The density of Li (bcc) is to be brought to 0.57 g/cm³ (tolerance 0.02 g/cm³) by varying the share of Li replaced by Na. Each run uses PBEsol in Quantum ESPRESSO 7.5. Settings that can be run are limited to 0, 25, 75 and 100 %.

First run at 100 %: 1.05 g/cm³. The starting setting was the end of the available range, and its value was too high. The search can move in one direction only. Next: 75 %, giving 0.98 g/cm³. Right direction, too short a step. Run at 25 %: 0.75 g/cm³. Not yet far enough. Continuing in the same direction to 0 % gives 0.57 g/cm³. The target was 0.57 g/cm³, and this result is within tolerance. Done.